Calculations with HSE06@PBE, performed in GPAW, are used to locate the biaxial strain in the (0001) plane at which Ag3SbS3 (R3c) has a minimum direct gap of 1.671 eV, within 0.009 eV. Before these calculations, the structures were relaxed with a different method, PBEsol. Within this study, a crystal can be computed at -2.4, -1.6, -0.8 and 0 % only.

At 0 %, the starting point, the calculation returns 1.849 eV.

Since the first run already used an extreme setting and its result came out too high, there was no choice about the direction of the next step. That step was -1.6 %, with a result of 1.725 eV.

The two latest results, joined by a straight line, suggest about -2.30 %. At -2.4 %, the closest available value, the calculation gives 1.670 eV.

With this result inside the tolerance, the search is complete after three runs.